# Screening films that contain copper by electron affinity

Which of 13 films that contain copper has an electron affinity of 2.873 eV, within 0.100 eV? We calculate the electron affinity for one candidate at a time with PBE in the unnamed code.

The table below shows the band gap of each candidate, as found in earlier calculations.

```
candidate           crystal structure                     film  band gap (eV)
AlGaCu2O4(11-20)                P-3m1                    7.4 Å            0.9
MgZn3CdCuO6(10-10)                  –  10 Å, Cu at the surface            0.4
CuAgAs2S2(100)                 Pmn2_1                    5.8 Å            1.1
CuInS2(11-20)                P6_3/mmc                    5.9 Å            1.1
AlInCu2O4(10-10)                P-3m1                   10.8 Å            0.4
CuScO2(11-20)                P6_3/mmc                    4.9 Å            2.0
LaInCu2O4(010)                   C2/m                    7.3 Å            1.3
CoCu2O3(100)                     Pmmn                    3.8 Å            0.2
Cu2GeSe3(100)                    Imm2                    4.0 Å            0.6
CuAsS(100)                       Pnma                   11.4 Å            0.2
NaCuO2(010)                      C2/m                    8.3 Å            0.5
Cu2P2O7(110)                     C2/m                    5.2 Å            0.3
AlCuSe2(110)                    I-42d                   10.0 Å            1.2
```

Among films that contain copper, those with a larger band gap mostly have a smaller electron affinity, according to earlier results. The search follows this.

The first calculation, for NaCuO2(010), gives an electron affinity of 3.606 eV. The result exceeds the target, so a larger band gap is needed. Cu2GeSe3(100) has 0.6 eV and gives 4.174 eV. The result for Cu2GeSe3(100) moved away from the target, against the rule of thumb. So band gap is not all that counts. The search goes on. We need to come down, so we choose AlCuSe2(110), whose band gap is larger, at 1.2 eV. This gives 4.108 eV. Since the value is too high, the next candidate has a larger band gap. That is CuScO2(11-20), with 2.0 eV. Its result is 2.183 eV. The result falls short of the target, so a smaller band gap is needed. LaInCu2O4(010) has 1.3 eV and gives 2.880 eV. This is the crystal we looked for.